**Mean nearest-neighbour distance across crystals of space group R3m that contain sulfur: finding a suitable candidate**

We look among 9 crystals of space group R3m that contain sulfur for one with a mean nearest-neighbour distance of 2.4274 Å, to within 0.0080 Å. Each candidate is calculated separately with MACE-MPA-0 in MACE 0.3.16.

The table below gives the known mean atomic mass of each candidate.

```
candidate  mean atomic mass (u)
BaPbSO                     98.1
Zn4PbSeS4                  67.6
BiS3                       76.3
Cd3PbS4                    84.1
MgAlGaS4                   35.6
GaInS2                     62.2
Zn4HgSeS4                  66.9
GdAgS2                     82.3
LiInS2                     46.5
```

Earlier results for crystals of space group R3m that contain sulfur show that those with a higher mean atomic mass mostly have a larger mean nearest-neighbour distance. We use this to guide the choice of the next candidate.

We start with Zn4HgSeS4. It gives 2.3922 Å.

Too low. We move to a crystal with a higher mean atomic mass, namely BiS3 (76.3 u), which gives 2.5953 Å.

According to a straight line through the two most recent results, the target corresponds to a mean atomic mass of about 68.5 u. The candidate closest to this value is Zn4PbSeS4, with 67.6 u, and it produces 2.4224 Å.

That result is within the tolerance, so this crystal is the one sought.